### CdTe (wurtzite): locating the thickness of a film with (11-20) faces that yields a chosen band gap

The aim is to find the thickness of a film with (11-20) faces that brings the band gap of CdTe (wurtzite) to 1.89 eV, within a tolerance of 0.04 eV. The calculations are carried out with LDA in CP2K. The structures used here are those obtained from a relaxation with PBEsol. It should be recorded that runs were possible at 4.6, 6.9, 9.2 and 11.5 Å and at no other settings.

The first run, at 9.2 Å, gave 1.70 eV.

The value falls short of the target, and one run alone does not indicate the direction. A second run at 11.5 Å gave 1.51 eV.

The last step went in the wrong direction. The next run was made on the other side, at 6.9 Å, and gave 1.90 eV.

The result agrees with the target of 1.89 eV within the tolerance, so no further runs are needed. The search took three runs.